## Which of the crystals of space group P-3m1 has the wanted minimum direct gap

Let us find, among 8 crystals of space group P-3m1, one whose minimum direct gap is 3.0 eV within 0.1 eV. We calculate the candidates one by one with HSE06+D3 in VASP 6.6.1. The table below lists the volume per atom of each candidate, known from earlier calculations.

```json
[
  {"candidate": "In2TeSe", "volume per atom (Å³)": 33.2},
  {"candidate": "Bi4Sb2Se3", "volume per atom (Å³)": 30.0},
  {"candidate": "Bi4As2Se3", "volume per atom (Å³)": 27.8},
  {"candidate": "Bi4P2Se3", "volume per atom (Å³)": 26.9},
  {"candidate": "Sb2S3", "volume per atom (Å³)": 24.8},
  {"candidate": "V2Pd3S8", "volume per atom (Å³)": 23.4},
  {"candidate": "HfW2O8", "volume per atom (Å³)": 16.7},
  {"candidate": "In2Se3", "volume per atom (Å³)": 26.1}
]
```

To choose the next candidate, we use a trend from earlier results for crystals of space group P-3m1: where the volume per atom is larger, the minimum direct gap is mostly smaller.

1. Starting with In2TeSe, we get 1.0 eV.
2. Being below the target, the result points to a smaller volume per atom. For Sb2S3 (volume per atom 24.8 Å³), the calculation gave 1.0 eV.
3. This is too low, so a crystal with a smaller volume per atom is chosen next: HfW2O8, with a volume per atom of 16.7 Å³. It gives 5.3 eV.
4. A linear estimate from the last two results suggests a volume per atom of roughly 21.0 Å³. We take V2Pd3S8, whose volume per atom of 23.4 Å³ is nearest, and get 2.6 eV.

The search ends without finding a suitable crystal. By our rule and the values computed so far, the volume per atom should lie between 16.7 Å³ and 23.4 Å³, yet none of the remaining candidates falls there. The closest result was for V2Pd3S8, which gave 2.6 eV.